Dependence of the minimum optical phonon frequency of HfGeO4 (P-42_1m) on biaxial strain in the (001) plane

Calculations with PBEsol in VASP locate the biaxial strain in the (001) plane that brings the minimum optical phonon frequency of HfGeO4 (P-42_1m) to 105 cm⁻¹, within 1 cm⁻¹. Results are available solely for -1.2, 0, +1.2 and +2.4 %.

Initially, at 0 %, the value is 91 cm⁻¹. To learn which way raises the value, which is too low, a second run at −1.2 % follows, with 77 cm⁻¹. By a straight line through the two latest runs, the target lies at about +1.2 %, so +1.2 % is next, giving 100 cm⁻¹. Continuing in the same direction to +2.4 % gives 105 cm⁻¹. This is within the tolerance of the target, and the search ends.